The aim was to find which of 9 crystals that contain zirconium had a volume per atom of 24.268 Å³, within 0.500 Å³. The volume per atom was calculated for one candidate at a time with rVV10 in the unnamed plane-wave code.

The table below lists the known mean atomic mass of each candidate.

```json
[
  {"candidate": "ZrPtS4", "structure": "P2/m", "mean atomic mass (u)": 69.1},
  {"candidate": "ZrSnTe4", "structure": "P-3m1", "mean atomic mass (u)": 120.1},
  {"candidate": "ZrPtAs2Br2", "structure": "Pm", "mean atomic mass (u)": 99.3},
  {"candidate": "ZrSnTe4", "structure": "C2/m", "mean atomic mass (u)": 120.1},
  {"candidate": "Zr2HfTe2Se2S2", "structure": "C2", "mean atomic mass (u)": 93.1},
  {"candidate": "Zr2MoSnS8", "structure": "P2/m", "mean atomic mass (u)": 54.5},
  {"candidate": "ZrW3Te8", "structure": "Pm", "mean atomic mass (u)": 138.6},
  {"candidate": "ZrNbTe2S2", "structure": "P-6m2", "mean atomic mass (u)": 83.9},
  {"candidate": "ZrWS4", "structure": "P2/m", "mean atomic mass (u)": 67.2}
]
```

The candidates were ordered using earlier results for crystals that contain zirconium: in those, a higher mean atomic mass mostly meant a larger volume per atom.

First, ZrWS4 was calculated: 20.379 Å³.

Since the value fell short of the target, Zr2HfTe2Se2S2, with its higher mean atomic mass of 93.1 u, was taken next, giving 27.555 Å³.

Drawing a straight line through the last two results gave a mean atomic mass of about 81.2 u. ZrNbTe2S2, at 83.9 u, was closest among those left and gave 24.308 Å³.

This one fell within the tolerance and was taken as the result of the search for 24.268 Å³.